**Screening crystals of two elements by density**

Which of 10 crystals of two elements comes to a density of 10.7 g/cm³, give or take 0.2 g/cm³? To find out, AM05 calculations in SIESTA are run for one candidate at a time. The following table lists the candidates with the mean atomic mass of each, taken as known.

| candidate | mean atomic mass (u) |
|---|---|
| SrAg5 (P6/mmm) | 104.50 |
| Bi3As (Cm) | 175.47 |
| NbSi2 (Fddd) | 49.69 |
| Al2O3 (R3m) | 20.39 |
| LaPb3 (Cu3Au type) | 190.13 |
| NaSn3 (Cu3Au type) | 94.78 |
| ZrO2 (P2_1/c) | 41.07 |
| SbAs (R3m) | 98.34 |
| AgBr (zinc blende) | 93.89 |
| BP (zinc blende) | 20.89 |

Earlier results for crystals of two elements point to a tendency for the density to be higher when the mean atomic mass is higher, and the search makes use of this.

The search opens with NaSn3, for which the result is 6.0 g/cm³. The value is too low, which points to a higher mean atomic mass. The next choice, LaPb3 at 190.13 u, yields 10.6 g/cm³. The value is close enough to the target of 10.7 g/cm³, so the search ends with this crystal.